Among 13 crystals of four elements, the aim is to find one with a band gap of 1.5 eV, within 0.2 eV, by calculating the band gap with r2SCAN+D3(BJ)-ATM in the unnamed plane-wave code for one candidate after another. The structures used here had been relaxed beforehand with r2SCAN.

The following table gives the known mean atomic mass of each candidate.

| candidate | mean atomic mass (u) |
|---|---|
| ZrHf2SnO8 (R3m) | 57.91 |
| Cd3Hg2Se2S3 (R3m) | 99.25 |
| Al2Ga2As3P (P-4m2) | 56.14 |
| Ga2InAg3S6 (C2/m) | 64.19 |
| Ga6Sb4AsP (Cm) | 84.27 |
| SiGe4SnN8 (Pm) | 39.24 |
| Li2YSbTe4 (P2/m) | 91.87 |
| MgHfIn2O6 (P-3m1) | 52.84 |
| ZrHf2SiO8 (R3m) | 50.36 |
| KNa2AsO4 (I-42m) | 28.00 |
| ZrSi3Ge2O12 (P1) | 28.48 |
| GaB5Sb3As3 (Cm) | 59.48 |
| Mg2TiGeO6 (C2/m) | 26.51 |

The choice is guided by earlier results for crystals of four elements: in these, a higher mean atomic mass mostly comes with a smaller band gap. The first candidate is KNa2AsO4, and its band gap comes out as 4.4 eV. Too high a result calls for a higher mean atomic mass, and Ga2InAg3S6, with 64.19 u, gives 1.4 eV. The crystal thus meets the target within the tolerance, and the search ended.